Tuning the change in volume per atom of VFeSb (half-Heusler) through the pressure

Using r2SCAN in VASP, we seek the pressure for which the change in volume per atom of VFeSb (half-Heusler) comes to -4.1 %, allowing a tolerance of 0.1 %. Runs were possible at 2, 4, 6 and 8 GPa and at no other settings, which limits the question to these points.

We begin at 2 GPa, which yields -1.1 %.
With the first run at a limit of the range and its value too high, the search could move in one direction only. It turned next to 4 GPa, and the result was -2.2 %.
Following a linear estimate of about 7.5 GPa from the last two runs, we take the closest available setting, 8 GPa, which gives -4.1 %.
The result falls within the tolerance, which ends the search after three runs.